Searching crystals that contain indium for a target volume per atom

Which of 14 crystals that contain indium has a volume per atom of 12.4 Å³, within 0.8 Å³? The volume per atom is calculated with TPSS in VASP, one candidate at a time. The mean atomic mass of each candidate is already known and is listed below.

```
candidate   structure  mean atomic mass (u)
In2AuSn2         I4mm                 132.8
LiGaInPt        F-43m                  96.6
In2TeSe        P4/mmm                 109.1
InAg4Au2Sn       P3m1                 132.4
Al4GaInN6          Pm                  31.4
In3SbAs2        I-4m2                 102.7
InWO4            Cmmm                  60.4
InPdSn2         P-3m1                 114.7
KGaIn2          F-43m                  84.6
Al2InAsN2        P3m1                  45.3
Al2GaInP4        Amm2                  45.3
GaIn2N3            Cm                  56.9
Al2InN3          P3m1                  35.1
Al2GaInSb4      I-42m                  90.7
```

In previous results for crystals that contain indium, the volume per atom is mostly larger when the mean atomic mass is higher. That trend guides which candidate to try.

First calculated: Al2GaInP4, giving 22.0 Å³. That is above the target, so the next candidate has a lower mean atomic mass: Al4GaInN6, at 31.4 u. It gives 11.5 Å³. The linear estimate from the last two results is a mean atomic mass of about 32.6 u. The closest remaining candidate is Al2InN3 (35.1 u). It gives 12.2 Å³. That matches the target 12.4 Å³ within the tolerance, and the search ends after three runs.